For SrTiO3 (cubic perovskite), the strain along [001] under uniaxial stress is varied until the maximum zone-centre phonon frequency without LO shift comes within 5 cm⁻¹ of 565 cm⁻¹, with each setting calculated in VASP at the PBEsol level. Runs are restricted to the settings -3, -2, -1 and 0 %.

Starting at 0 %, the first result is 533 cm⁻¹. With the first run made at a limit of the range and its value too low, settings on only one side are left for consideration. -1 % is selected next. The result is 554 cm⁻¹.

Moving on in the same direction, a run at -2 % is made, giving 577 cm⁻¹. The search is closed without a setting that meets the tolerance. For -2 % and -1 %, neighbouring settings, the results enclose the target of 565 cm⁻¹, but both miss it by more than allowed. -1 % gives the closer result, 554 cm⁻¹. From a linear fit through the two results, about -1.5 % is estimated for the target.

The runs are summarized in the following table in chronological order.

| strain (%) | max. phonon at Γ, no LO shift (cm⁻¹) |
|---|---|
| 0 | 533 |
| -1 | 554 |
| -2 | 577 |